# Matching a target effective hole mass within a set of crystals that contain selenium

Which of 10 crystals that contain selenium has an effective hole mass of 0.13 mₑ, within 0.01 mₑ? We calculate the effective hole mass with PBEsol in VASP, one candidate at a time.

Each candidate's band gap has been calculated before. The values are listed below.

| candidate | structure | band gap (eV) |
|---|---|---|
| AlGa3Ag4Te4Se4 | C2 | 0.40 |
| Ca2MgSe3 | P-3m1 | 2.04 |
| Zn5TeSe3S | Imm2 | 1.02 |
| Mg3Hg2Se5 | I-4m2 | 0.56 |
| BaPb3Se2S2 | R-3m | 0.71 |
| ZnCdSe2 | P-4m2 | 0.72 |
| CaSe | rock salt | 1.88 |
| KLaSe2 | R-3m | 2.17 |
| KSc2AgSe4 | P2/m | 0.90 |
| MgPb2Se2S | Immm | 0.57 |

Earlier results for crystals that contain selenium show that a larger band gap mostly goes with a larger effective hole mass. This guides the choice.

1. We start with KLaSe2. The result is 0.60 mₑ.
2. Too high. We move to a smaller band gap and pick AlGa3Ag4Te4Se4, whose band gap is 0.40 eV. This gives 0.13 mₑ.

So AlGa3Ag4Te4Se4 is the answer. Its value of 0.13 mₑ meets the target of 0.13 mₑ.